For InSb (zinc blende), we search for the share of In replaced by Al that gives a bulk modulus of 41.15 GPa within 0.70 GPa. The calculations use PBE in VASP 6.6.1. Only the settings 0, 25, 50, 75 and 100 % are open to calculation.

We start at 100 % and obtain 49.63 GPa.

A first result above the target at the outermost setting leaves only one direction open. The search therefore turns to 75 % and finds 46.31 GPa.

From a linear estimate through the last two runs, the target lies at about 36 %. The closest setting we can use is 25 %, which gives 39.45 GPa.

The target falls between the results for 25 % and 75 %. We calculate at 50 %, which lies in that interval, and obtain 43.11 GPa.

No available setting meets the target. The neighbours 25 % and 50 % bracket 41.15 GPa, yet both miss it by more than the tolerance. 25 % comes closest, at 39.45 GPa, and linear interpolation places the target near 37 %.

For reference, the table below collects every run from the preceding paragraphs in chronological order.

| share replaced (%) | bulk modulus (GPa) |
|---|---|
| 100 | 49.63 |
| 75 | 46.31 |
| 25 | 39.45 |
| 50 | 43.11 |